# Crystals that contain vanadium with a given shear modulus

Which of 9 crystals that contain vanadium has a shear modulus of 70.3 GPa, within 2.0 GPa? The shear modulus is calculated with SevenNet-0 in SevenNet, one candidate at a time.

For each candidate, the formation energy is known from earlier calculations:

\begin{tabular}{lrr}
\hline
candidate & structure & formation energy (eV/atom) \\
\hline
Nb5VNi2 & P-4m2 & -0.0300 \\
ZrVN2 & Pmmm & -1.2360 \\
ZrVN2 & P4/mmm & -1.2360 \\
V6SnPb & Pm-3 & 0.1098 \\
Nb3V3Ga2 & R32 & -0.1663 \\
ErVC2 & R-3m & -0.3975 \\
V3CdN & Pm-3m & -0.4528 \\
Ti2V2WMo & C2/m & -0.1059 \\
Nb3VC4 & Pm-3m & -0.4264 \\
\hline
\end{tabular}

Among crystals that contain vanadium, a higher formation energy has mostly gone with a lower shear modulus in earlier results. The choice of the next candidate relies on this, within crystals that contain vanadium only.

1. A first calculation for Ti2V2WMo yields 30.0 GPa.
2. The result falls short of the target. Next is V3CdN, whose formation energy is lower at -0.4528 eV/atom, and it gives 62.0 GPa.
3. Too low: the search moves to a lower formation energy, choosing ZrVN2 (Pmmm) (-1.2360 eV/atom). The result is 71.4 GPa.

The value lies within the tolerance, so this crystal is the answer to the search.